## Searching over pressure for a target volume per atom in RuPBr (P-6m2)

At which pressure does the volume per atom of RuPBr (P-6m2) come to 21.02 Å³, within 0.08 Å³? I answered this with rVV10 calculations in the unnamed plane-wave code. Runs can be done at 0, 0.5, 1 and 1.5 GPa and at no other setting.

The first run, at 0 GPa, gave 22.04 Å³. The value so far is too high. Since pressure lowers the volume per atom, I moved to 1 GPa, which gave 20.71 Å³.

The target is enclosed by the results at 0 GPa and 1 GPa, so the next run was at 0.5 GPa. That gave 20.99 Å³. Since this lies within the tolerance, no further runs were needed. The search took three runs in total.

For reference, here are all of these runs in the order they were carried out.

\begin{tabular}{lr}
\hline
pressure (GPa) & volume per atom (Å³) \\
\hline
0 & 22.04 \\
1 & 20.71 \\
0.5 & 20.99 \\
\hline
\end{tabular}